We search 12 crystals of space group C2 for a band gap of 2.10 eV within 0.10 eV. The band gap of each candidate is calculated separately with PBE in Quantum ESPRESSO 7.5. The crystal structures had been relaxed beforehand with a different method, PBEsol.

The table gives the known mean atomic mass for every candidate.

| candidate | mean atomic mass (u) |
|---|---|
| AuAsP2O7 | 40.5 |
| V2MnCuTe7 | 101.2 |
| TiMoSi3Ge | 50.1 |
| Si2SnO6 | 30.1 |
| Co3W2Mo3 | 104.0 |
| Si3CO8 | 18.7 |
| ZrHfSn2Se8 | 94.9 |
| Pb2P2S7 | 63.7 |
| Si3SnO8 | 27.6 |
| Y2Sc2GaInN6 | 44.7 |
| Ti2TaVSi6Ge2 | 53.4 |
| VInAs | 80.2 |

Earlier results for crystals of space group C2 show that those with a higher mean atomic mass mostly have a smaller band gap. This guides the choice among the candidates.

1. The first candidate is Co3W2Mo3, with a band gap of 0.00 eV.
2. Too low a result calls for a lower mean atomic mass. The candidate Pb2P2S7, at 63.7 u, gives 1.69 eV.
3. A linear estimate gives a mean atomic mass of about 53.9 u. Among the remaining candidates, Ti2TaVSi6Ge2 comes closest at 53.4 u. It gives 0.00 eV.
4. The value for Ti2TaVSi6Ge2 went the wrong way. This shows that the mean atomic mass is not the only factor. Since the value is too low, Si3CO8 is taken next for its lower mean atomic mass of 18.7 u. The result is 5.96 eV.
5. From a straight line through the last two results, the target lies at a mean atomic mass of about 41.2 u. The next candidate is AuAsP2O7, with 40.5 u. Its result is 2.06 eV.

The result agrees with the target of 2.10 eV within the tolerance. This crystal is the one looked for.